### Target density within crystals that contain hafnium

The question is which of 11 crystals that contain hafnium reaches a density of 10.5 g/cm³, within 0.3 g/cm³. Candidates are calculated one after another using LDA in Quantum ESPRESSO 7.5. The table gives the mean atomic mass of each candidate, known in advance.

| candidate | structure | mean atomic mass (u) |
|---|---|---|
| HfW2MoN2 | P4mm | 111.69 |
| ZrHfTi2O8 | Pm | 41.12 |
| Hf3Si3N8 | Imm2 | 52.27 |
| ZrHfAlN3 | P3m1 | 56.45 |
| HfSnTe4 | P-3m1 | 134.60 |
| HfSiO4 | I4_1/amd | 45.10 |
| HfO2 | P2_1/c | 70.16 |
| Hf4Ta3 | Imm2 | 179.54 |
| SrCaHf2O6 | P4/mmm | 58.07 |
| Zr5Hf3N8 | P-6m2 | 68.98 |
| Hf2TiC3 | I4/mmm | 73.48 |

Among crystals that contain hafnium, a higher mean atomic mass has mostly gone with a higher density in earlier results, so that guides which candidate to try. First candidate: SrCaHf2O6, with a density of 7.2 g/cm³. To raise the result, the next crystal has a higher mean atomic mass: HfW2MoN2, at 111.69 u. Its calculation gives 15.3 g/cm³. A linear estimate from the last two results points to a mean atomic mass near 79.92 u. The closest remaining candidate is Hf2TiC3, at 73.48 u, which gives 10.8 g/cm³. Close enough to 10.5 g/cm³, so this crystal is the one looked for.